The question: at which pressure does the minimum direct gap of ZnSiN2 (R3m) reach 0.956 eV, within 0.010 eV? We answer it with PBE+D3 calculations in Quantum ESPRESSO 7.5. The structures used here come from an earlier relaxation with PBE+D3(BJ). Only 0, 3, 6 and 9 GPa can be used as settings.

Starting at 3 GPa gives 0.811 eV.

The value is too low. We do not yet know the direction, so we try 9 GPa. This gives 0.950 eV. The result lies within the tolerance, so the search is over.